**Candidates for a target Young's modulus among crystals of three elements**

Which of 13 crystals of three elements has a Young's modulus of 89.4 GPa within 6.0 GPa? Candidates are calculated one at a time with SevenNet-0 in SevenNet.

For each candidate, mean nearest-neighbour distance is already available from earlier calculations:

```
candidate                 mean nearest-neighbour distance (Å)
CoPdPt (P3m1)                                          2.6144
RuWO4 (I4_1md)                                         1.9817
GaHO2 (Pnma)                                           1.4062
Ga2GeS (I-42d)                                         2.4573
Si6Ge3C (Cm)                                           2.2116
CoCu2Sn (Cmcm)                                         2.5847
Nb4Co7Cu (P2/m)                                        2.5003
HfFePb (P-62m)                                         2.7451
Co2RhIr (R-3m)                                         2.5729
CdSnF4 (R-3m)                                          2.4057
KMgF3 (cubic perovskite)                               2.1952
Ge5SnN8 (F-43m)                                        1.9889
Ca2Al3As3 (P4mm)                                       2.7820
```

For crystals of three elements, earlier results show that those with a larger mean nearest-neighbour distance mostly have a lower Young's modulus. The next candidate is chosen on this basis.

1. Starting with CdSnF4, the calculated Young's modulus is 45.0 GPa.
2. Since the value falls short of the target, Si6Ge3C is chosen next for its smaller mean nearest-neighbour distance of 2.2116 Å. Result: 92.8 GPa.

This crystal is the one sought. The search is complete.